### Which of the crystals that contain oxygen meets a target lattice thermal conductivity at 300 K?

Using UPET 0.3.1 at the PET-OMAD-S level, we calculate the lattice thermal conductivity at 300 K of 16 crystals that contain oxygen one at a time until a value of 83 W/(m K), within 3 W/(m K), is found. Earlier calculations provide the transverse speed of sound for every candidate, as summarised in the following table.

```
candidate	structure	transverse speed of sound (km/s)
Zn2GaIn3O8	R-3m	3.095
SrWO4	I4_1/a	2.168
ScTaO4	C2/c	2.958
MgZnO2	P3m1	3.089
TiO2	P2_1/c	4.638
Ca2Nb2O7	C2/m	2.892
LiAlO2	R-3m	5.332
Ga2O3	C2/m	3.521
NaTlO2	R-3m	2.213
Na2O	antifluorite	3.512
YPO4	I4_1/amd	3.906
CaCdC2O6	R-3	2.918
CaMg3O4	Pm-3m	5.573
BeO	P4_2/mnm	6.304
SiO2	rutile	6.935
LaScO3	P-6m2	3.009
```

The choice of candidates is guided by the observation, from earlier results for crystals that contain oxygen, that a higher transverse speed of sound tends to coincide with a higher lattice thermal conductivity at 300 K.

1. The initial calculation, for LaScO3, returns a lattice thermal conductivity at 300 K of 11 W/(m K).
2. With the value too low, a higher transverse speed of sound is sought, and LiAlO2 (5.332 km/s) is selected. It returns 20 W/(m K).
3. As this falls short of the target, a crystal with a higher transverse speed of sound is chosen next: SiO2, with 6.935 km/s, which gives 81 W/(m K).

This crystal therefore meets the criterion of 83 W/(m K), and the search concludes after three runs.